**Tuning the density of InCu3PdBi (P-6m2) by pressure**

We search for the pressure that brings the density of InCu3PdBi (P-6m2) to 10.007 g/cm³, with a tolerance of 0.040 g/cm³. Each run uses MACE-MPA-0 in MACE. The calculations can be set up for the following settings and no others: 0, 2, 4 and 8 GPa.

The search begins at 0 GPa, with a result of 9.801 g/cm³.

So far the result is too low. We know that pressure raises the density. This points to 2 GPa as the next setting, which gives 10.031 g/cm³.

The value is close enough to the target, so the search ends after two runs.